**Matching a set band gap across crystals of space group I-4**

This entry searches 13 crystals of space group I-4 for a band gap of 1.58 eV. A deviation of 0.09 eV is accepted. Each candidate is calculated in turn with PBEsol in CP2K. The table below lists one value per candidate. That value is the formation energy, taken from earlier calculations.

| candidate | formation energy (eV/atom) |
|---|---|
| Hf5SiN8 | -1.61 |
| SrCaTiSnO6 | -2.71 |
| Au2SnPbTe4 | 0.03 |
| YV2AlO8 | -2.69 |
| AlGaAg2Te4 | -0.24 |
| Al2HgS4 | -0.88 |
| Si4GeC5 | -0.13 |
| ZnAu2GeTe4 | -0.05 |
| Cu2ZnSnSe4 | -0.33 |
| Zr5SiN8 | -1.45 |
| AlGaHgS4 | -0.75 |
| AlGa4Bi5 | 0.08 |
| Al2CuAuS4 | -0.74 |

Among crystals of space group I-4, a higher formation energy mostly goes with a smaller band gap. This rule comes from earlier results. It is used to pick the next candidate. For ZnAu2GeTe4, the first candidate, the band gap is 0.00 eV. A result that is too low calls for a lower formation energy. The candidate Hf5SiN8 has -1.61 eV/atom. It yields 1.77 eV. If the last two results are joined by a straight line, the target corresponds to a formation energy of roughly -1.44 eV/atom. Among those not yet calculated, Zr5SiN8 (-1.45 eV/atom) is nearest, and the result is 1.54 eV. The crystal matches the target within the tolerance. No further candidates are needed.